The ionisation energy across films that contain sulfur and the search for a target value

The task is to find, among 13 films that contain sulfur, a crystal whose ionisation energy is 4.048 eV, within 0.050 eV. Each candidate is calculated in turn with PBE+D3(BJ) as implemented in SIESTA. Relaxation of the crystal structures had been carried out earlier, with PBE.

The band gap of each candidate is known from earlier calculations and is listed in the following table.

<table>
<tr><th>candidate</th><th>crystal structure</th><th>film</th><th>band gap (eV)</th></tr>
<tr><td>Ga2TeS2(100)</td><td>I4_1md</td><td>14.5 Å</td><td>1.8</td></tr>
<tr><td>ZnS(11-20)</td><td>R3m</td><td>3.8 Å</td><td>3.5</td></tr>
<tr><td>GaInS3(010)</td><td>Cm</td><td>5.8 Å</td><td>1.9</td></tr>
<tr><td>CdSO4(100)</td><td>Pmn2_1</td><td>13.1 Å</td><td>2.7</td></tr>
<tr><td>Zn2SeS(11-20)</td><td>P3m1</td><td>3.9 Å</td><td>3.4</td></tr>
<tr><td>CuAgS(010)</td><td>Cmcm</td><td>6.8 Å</td><td>0.8</td></tr>
<tr><td>Mg2ZnTe2S(11-20)</td><td>P3m1</td><td>4.3 Å</td><td>2.7</td></tr>
<tr><td>Zn3CdS4(11-20)</td><td>P3m1</td><td>7.8 Å</td><td>2.6</td></tr>
<tr><td>Cd5Se2S3(11-20)</td><td>R3m</td><td>8.5 Å</td><td>1.7</td></tr>
<tr><td>Rb2S3(100)</td><td>Cmc2_1</td><td>15.1 Å</td><td>1.4</td></tr>
<tr><td>Ga2S3(010)</td><td>Cc</td><td>6.6 Å</td><td>2.1</td></tr>
<tr><td>Mg5Se2S3(11-20)</td><td>R3m</td><td>6.2 Å</td><td>3.0</td></tr>
<tr><td>Zn4CdTeS4(11-20)</td><td>R3m</td><td>8.0 Å</td><td>1.9</td></tr>
</table>

Among films that contain sulfur, a larger band gap has mostly gone together with a higher ionisation energy in earlier results, and the choice of candidates is guided by this.

The search begins with ZnS(11-20). Its ionisation energy is 6.070 eV. Because this is too high, the search moves to Rb2S3(100), a crystal with a smaller band gap of 1.4 eV. Its result is 4.023 eV. The search thus ends with this crystal, which meets the target within the tolerance.